For Cs2Pb2Br3Cl3 (P-4m2), the pressure is sought at which the density comes to 4.486 g/cm³ (within 0.030 g/cm³). The runs use PBEsol in VASP 6.6.1. Runs are possible only at the following settings: 0, 1, 2 and 4 GPa.

The first run, at 1 GPa, gives 4.663 g/cm³. 0 GPa is chosen next, because the value is too high and pressure raises the density. It gives 4.482 g/cm³. This lies within the tolerance of the target, so no further run is needed. Total: two runs. Interpolating between the runs gives about 0.02 GPa for exactly 4.486 g/cm³.